**Finding the pressure at which HfMoO5 (C2) reaches a target lattice parameter a**

The task is to tune the pressure for HfMoO5 (C2) until its lattice parameter a is 12.874 Å, give or take 0.010 Å. Each run is a PET-MAD-S 1.6 calculation in UPET 0.3.1. Only 0, 2, 4 and 8 GPa can be used as settings.

Starting at 0 GPa gives 12.964 Å. The current result is too high. We know that pressure usually shortens the lattice parameters. So we move to 4 GPa. The result there is 12.855 Å. The results at 0 GPa and 4 GPa bracket the target. We try 2 GPa, which lies between them. The value is 12.909 Å. Result: no setting works. 2 GPa and 4 GPa sit next to each other and bracket 12.874 Å. Neither is close enough. The nearest is 4 GPa at 12.855 Å. Interpolating linearly between them gives about 3.3 GPa.